The task is to find, among 10 crystals that contain chlorine, the one with a bulk modulus of 42.3 GPa within 1.0 GPa. Calculations with LDA in SIESTA treat the candidates one by one.

The table below lists the formation energy for each candidate, taken from earlier calculations.

| candidate | formation energy (eV/atom) |
|---|---|
| NaLiCl2 (P4/mmm) | -2.05 |
| LiCuBrCl (Pm) | -1.21 |
| Mg4AsBr4Cl (P-6) | -1.56 |
| Cu4Br3Cl (P-43m) | -0.44 |
| Pt2NCl (P-4m2) | -0.01 |
| YBi3Cl12 (Im-3m) | -1.40 |
| Li6IBrCl4 (Cmmm) | -1.98 |
| Cu4BrCl3 (P-43m) | -0.50 |
| TiSnCl6 (Fm-3m) | -1.51 |
| Mg2BrCl3 (P3m1) | -2.14 |

The search relies on a trend from earlier results for crystals that contain chlorine: where the formation energy is higher, the bulk modulus is mostly higher as well.

The first result, for Mg4AsBr4Cl, is 37.5 GPa. Too low. A candidate with a higher formation energy follows, namely TiSnCl6 at -1.51 eV/atom, and yields 37.5 GPa. That is too low, so the next candidate has a higher formation energy: LiCuBrCl, with a formation energy of -1.21 eV/atom. It gives 40.3 GPa. The result falls short of the target. The search moves to a higher formation energy and takes Cu4BrCl3 (-0.50 eV/atom), which gives 68.8 GPa. The search ends without a match. The results so far and the rule that guides the search place the wanted crystal at a formation energy between -1.21 eV/atom and -0.50 eV/atom, but no untried candidate falls in that range. The closest result belongs to LiCuBrCl, at 40.3 GPa.